The task was to determine the biaxial strain in the (001) plane that brings the volume per atom of Si (Ia-3) to 18.769 Å³ within 0.010 Å³. I used EDIP in LAMMPS for this. Please keep in mind that the runs are restricted to -1.5, 0, +1.5 and +3 %.

I began at 0 %, which gave 18.707 Å³.

It is known that stretching a crystal usually gives it more volume. As the value was too low, the next run used +3 %, and the result was 18.800 Å³.

A linear estimate from the last two runs places the target at about +2.0 %. I ran the nearest available setting, +1.5 %, and obtained 18.767 Å³.

With this result the target is met within the tolerance, after three runs.

Below is a table of all the runs mentioned, kept in their original order.

| strain (%) | volume per atom (Å³) |
|---|---|
| 0 | 18.707 |
| 3 | 18.800 |
| 1.5 | 18.767 |